## Which strain along [100] under uniaxial stress brings Al2In2As3N (Pm) to the set volume per atom

Goal: find the strain along [100] under uniaxial stress at which the volume per atom of Al2In2As3N (Pm) reaches 20.763 Å³, within 0.020 Å³. Calculations with LDA in VASP 6.6.1 answer this. Possible settings: -2.4, -1.2, 0, +1.2 and +2.4 % only.

A first calculation at 0 % yields 20.638 Å³.

Next run: +1.2 %, chosen because the value is too low and stretching a crystal usually gives it more volume. It gives 20.714 Å³.

By a straight line through the last two points, the target lies at about +2.0 %. The run at +2.4 %, the closest setting available, gives 20.793 Å³.

The target of 20.763 Å³ is bracketed by +1.2 % and +2.4 %, adjacent settings whose results both fall outside the tolerance. The nearer one is +2.4 % (20.793 Å³). By straight-line interpolation the target would be reached at about +1.9 %.